The question is which of 10 crystals of space group P1 reaches a formation energy of -2.4908 eV/atom within 0.0800 eV/atom. Each candidate gets its own MACE-MPA-0 calculation in MACE 0.3.16. I list the mean nearest-neighbour distance of each candidate here, as known from earlier calculations.

```
candidate      mean nearest-neighbour distance (Å)
RbK3Sn2I12                                    3.08
ZrSi2GeN4O2                                   1.73
Al2Ga2SiGeO10                                 1.76
Al2Ga4As5P                                    2.44
Si3CO8                                        1.53
MgZn3Si4N8                                    1.83
Hf2Sn2SeS7                                    2.56
AlGa2InSb4                                    2.70
Zn4Si2GeSnN8                                  1.86
Si2GeSn3O12                                   1.75
```

I rely on a trend seen in earlier results for crystals of space group P1: those with a larger mean nearest-neighbour distance mostly have a higher formation energy.

For Al2Ga4As5P, the first candidate, I get -0.4132 eV/atom. That is too high, so I take a crystal with a smaller mean nearest-neighbour distance: Si3CO8, with 1.53 Å. It gives -2.4220 eV/atom. This is the crystal I was looking for.